**Dependence of the mean nearest-neighbour distance of TaVSe5 (I4mm) on pressure**

Calculations with MACE-MPA-0, performed in MACE, were used to establish at which pressure the mean nearest-neighbour distance of TaVSe5 (I4mm) came to 2.3566 Å within a tolerance of 0.0020 Å. Runs were possible only at the following settings: 0, 0.5, 1 and 2 GPa.

The initial setting was 0 GPa, for which 2.3803 Å was obtained.

The current value was too high, and because pressure usually brings the atoms closer together, the search turned to the side this implied. At 0.5 GPa the result was 2.3681 Å.

A straight line through the last two results reached the target at about 0.97 GPa. The nearest available setting was 1 GPa, which gave 2.3573 Å.

As this was within the tolerance, the search stopped at that point.